We look for a volume per atom of 38.63 Å³, within 0.60 Å³, among 11 crystals of space group P-4m2, calculating one candidate at a time with PBE in VASP 6.6.1. Here are the candidates with their known mean atomic mass:

\begin{tabular}{lr}
\hline
candidate & mean atomic mass (u) \\
\hline
GaBBi2 & 124.6 \\
InBBi2 & 135.9 \\
Al5GaAs6 & 54.5 \\
AlBBi2 & 113.9 \\
Mg2Ge3N & 46.8 \\
TiMnS2 & 41.7 \\
B2As3 & 49.3 \\
Al2BN3 & 17.8 \\
Sc2BSb3 & 77.7 \\
GaB2As3 & 52.7 \\
In2BiSb & 140.1 \\
\hline
\end{tabular}

In earlier results for crystals of space group P-4m2, the volume per atom mostly rises with the mean atomic mass, so a higher mean atomic mass points to a larger volume per atom. This guides our choice. We start with B2As3. Its volume per atom comes out as 14.20 Å³. Since the value is too low, the next candidate has a higher mean atomic mass: In2BiSb with 140.1 u, giving 38.37 Å³. In2BiSb meets the target with 38.37 Å³, after two runs.